Reaching a set mean nearest-neighbour distance in HfN (rock salt) by changing the pressure

Target: a mean nearest-neighbour distance of 2.251 Å for HfN (rock salt), with a tolerance of 0.001 Å. We vary the pressure and calculate each case with PBE in VASP. The settings we can actually compute are 0, 1.5, 3 and 6 GPa, and no others.

Run one, at 0 GPa: 2.267 Å. The current value is too high, and pressure usually brings the atoms closer together. So the next run uses 3 GPa. The result is 2.259 Å.

Drawing a line through the last two points puts the target near 6.0 GPa. We take 6 GPa, the closest option, and get 2.251 Å. The result matches 2.251 Å within the tolerance, which ends the search after three runs.